At which biaxial strain in the (001) plane does the density of states near the Fermi level of TlPt5Si (P4/mmm) come to 0.563 states/eV per atom, within 0.005 states/eV per atom? Calculations with PBE+rVV10L in VASP are used to answer this. Before these calculations, the crystal structures were relaxed with PBEsol. Calculations are available only at the following settings: 0, +0.75, +1.5 and +2.25 %.

At 0 %, the first run yields 0.460 states/eV per atom.

The first run was made at a setting at one end of the range, and its value was too low, so only settings on one side remain. The next run therefore uses +0.75 %, which gives 0.492 states/eV per atom.

A linear estimate from the last two runs puts the target at about +2.41 %. The closest setting available is +2.25 %, and it gives 0.564 states/eV per atom.

That is close enough to 0.563 states/eV per atom, and no further runs are made. In total three runs were needed.

All of the runs mentioned so far are collected below, in the sequence in which they were made.

| strain (%) | DOS within 0.2 eV of the Fermi level (states/eV per atom) |
|---|---|
| 0 | 0.460 |
| 0.75 | 0.492 |
| 2.25 | 0.564 |